## The share of Hf replaced by Ge that gives HfSiO4 (P2_1) a chosen formation energy

This entry records a search for the share of Hf replaced by Ge at which HfSiO4 (P2_1) attains a formation energy of -2.680 eV/atom to within 0.040 eV/atom, using PBEsol in VASP 6.6.1. For this question the available runs cover 0, 25, 50, 75 and 100 % only.

The first run, at 75 %, gives -2.476 eV/atom. The result is above what is sought. To learn which way the setting should change, a second calculation is done at 100 %, which gives -2.286 eV/atom.

A linear estimate from the last two results puts the target near 48 %, so the next run is at 50 %, the closest setting available, and gives -2.674 eV/atom. This meets the target of -2.680 eV/atom within the tolerance, and the search is complete.